## Finding the right biaxial strain in the (001) plane for a chosen in-plane stress in WO3 (P4/nmm)

The goal is an in-plane stress of -5.85 GPa for WO3 (P4/nmm), give or take 0.60 GPa. The question is what biaxial strain in the (001) plane gets there. We use PET-MAD-S 1.6 calculations in UPET to find out. Runs were possible at a fixed set of settings only. These were -1.6, -0.8, +0.8 and +1.6 %.

We start at +1.6 %. The result is 6.23 GPa. The current value is too high. Here the physics helps, since more stretching needs more tensile stress. The next setting is therefore -0.8 %. It gives -3.09 GPa. A straight line through the last two runs hits the target at about -1.51 %. The nearest available setting is -1.6 %. It gives -6.14 GPa. The value is within the tolerance. No further runs are needed.

The table below lists every run described above, in the order they were made.

| strain (%) | in-plane stress (GPa) |
|---|---|
| 1.6 | 6.23 |
| -0.8 | -3.09 |
| -1.6 | -6.14 |